## Screening barium-doped crystals for a target change in volume per atom

This section searches 15 barium-doped crystals for one with a change in volume per atom of 6.971 %, within 0.100 %, calculating one candidate at a time with r2SCAN in the unnamed code. Earlier calculations give the following values of distance to the site's neighbours for the candidates.

```
candidate  crystal structure                                                               defect  mean distance to neighbours (Å)
Sr2ScBiO6                R-3                                           Ba-doped, cell of 40 atoms                           2.6420
ThSbTe                P4/nmm                                           Ba-doped, cell of 24 atoms                           3.4378
LaRu3Si2              P6/mmm                                           Ba-doped, cell of 54 atoms                           3.4313
SrTiO3                I4/mcm                                           Ba-doped, cell of 40 atoms                           2.3452
YScInN3                 P3m1                                           Ba-doped, cell of 36 atoms                           2.5866
SrMoO4                I4_1/a                                           Ba-doped, cell of 48 atoms                           2.7009
SrTe               rock salt                                           Ba-doped, cell of 32 atoms                           3.4326
LaYO3                  P-3m1                                           Ba-doped, cell of 30 atoms                           2.7654
KMgP                    Cmme  Ba-doped, −4.5% biaxial strain in the (110) plane, cell of 24 atoms                           3.5112
SrGa2Te4                Cccm                                           Ba-doped, cell of 28 atoms                           3.5926
ThOs2B2                 Fddd                                           Ba-doped, cell of 30 atoms                           3.0806
Y2O3                    Ia-3                                           Ba-doped, cell of 40 atoms                           2.5798
KCaCO3F                P-6m2                                           Ba-doped, cell of 28 atoms                           2.7566
ZrO2                P4_2/nmc                                           Ba-doped, cell of 48 atoms                           2.5817
La2O3                   Ia-3                                           Ba-doped, cell of 40 atoms                           2.6621
```

Earlier results for barium-doped crystals show that those with a larger distance to the site's neighbours mostly have a smaller change in volume per atom. This guides the choice of candidates.

For Ba-doped ThOs2B2, the first candidate, the result is 1.014 %. Too low. Moving to a smaller distance to the site's neighbours, the next choice is Ba-doped SrTiO3 (2.3452 Å), which yields 6.959 %. That is close enough to 6.971 %, so the search stops after two runs.